I used HSE06@PBE in GPAW 26.7.0 to find which of 10 crystals of space group Pm-3m reaches a band gap of 6.7 eV. The tolerance was 0.2 eV, and each run covered one candidate. I took structures that had already been relaxed with PBE.

The candidates and their known mean atomic mass:

| candidate | mean atomic mass (u) |
|---|---|
| Li4ClF3 | 15.03 |
| Rb8SeS3 | 71.57 |
| CsRb3ICl3 | 77.82 |
| Ba4Se3O | 100.28 |
| Pb4Te3Se | 161.32 |
| Sr3CdF8 | 43.94 |
| Na4BrCl3 | 34.78 |
| Ba3CdF8 | 56.37 |
| Na3BrO | 32.97 |
| Li8SO3 | 11.30 |

For crystals of space group Pm-3m, earlier results link the two properties in opposite directions. Those with a higher mean atomic mass mostly have a smaller band gap. I picked candidates on that basis.

The first candidate is CsRb3ICl3. Its band gap comes out as 5.4 eV.

That is too low. So the next candidate has a lower mean atomic mass: Ba3CdF8, at 56.37 u. It gives 6.6 eV.

That matches the target of 6.7 eV. The search ends with this crystal, after two runs.